# Adjustment of share of Se replaced by S to reach a target formation energy in AlGaIn2Se6 (R3)

The question considered here is the share of Se replaced by S at which AlGaIn2Se6 (R3) attains a formation energy of -0.577 eV/atom, with a tolerance of 0.006 eV/atom. Calculations with PBE, carried out in the unnamed plane-wave code, are used to answer it. Calculations are available only at 0, 33.3, 50, 83.3 and 100 %.

A first calculation at 100 % yields -0.644 eV/atom.

A value that is too low at the very edge of the range leaves only one direction open. Accordingly, 50 % is tried next, with a result of -0.574 eV/atom.

This satisfies the tolerance. The search therefore ends, having required two runs in total.